Which of the crystals that contain tellurium has the density we are after?

The search is for one of 9 crystals that contain tellurium with a density of 7.61 g/cm³, give or take 0.10 g/cm³. Each candidate is calculated in turn with r2SCAN in VASP. The mean atomic mass of every candidate is already known:

| candidate | mean atomic mass (u) |
|---|---|
| ZnAlSbTe (R3m) | 85.4 |
| ZnCdTeSe (R3m) | 96.1 |
| Hg2TeS (P3m1) | 140.2 |
| PdTe2 (CdI2 type) | 120.5 |
| CdGe2Te3 (P-3m1) | 106.7 |
| Hg2TeSe (R3m) | 151.9 |
| SnPbTeSe (P4/mmm) | 133.1 |
| Ge3TeSeS (P3m1) | 76.1 |
| Ge3SnTe2Se2 (Pmmm) | 93.7 |

Previous results give us a rule of thumb for crystals that contain tellurium. When their mean atomic mass is higher, their density is mostly higher too, and this guides the choice. We start with Ge3SnTe2Se2, which comes out at 6.03 g/cm³. That is too low, so the next pick has a higher mean atomic mass: SnPbTeSe, at 133.1 u. It gives 7.12 g/cm³. A linear estimate from the last two results points to a mean atomic mass near 150.8 u. Of those still untested, Hg2TeSe is closest at 151.9 u, and it comes out at 7.74 g/cm³. The last two results, joined by a straight line, reach the target at a mean atomic mass of about 148.0 u. Among the remaining crystals, Hg2TeS is nearest with 140.2 u, giving 7.56 g/cm³. With this result, the search is over: this is the crystal we wanted, found after four runs.